At which biaxial strain in the (001) plane does the mean nearest-neighbour distance of BiAsO4 (I4_1/a) reach 1.852 Å, within 0.001 Å? I answer this with PBE calculations in VASP. Available settings: -2, -1, 0, +1 and +2 %. Calculations at other settings are not possible.

Run one, at +1 %: 1.859 Å.

My current result is too high, and stretching a crystal usually moves its atoms apart. I therefore chose 0 % and obtained 1.852 Å.

That is within the tolerance, so the search ends here.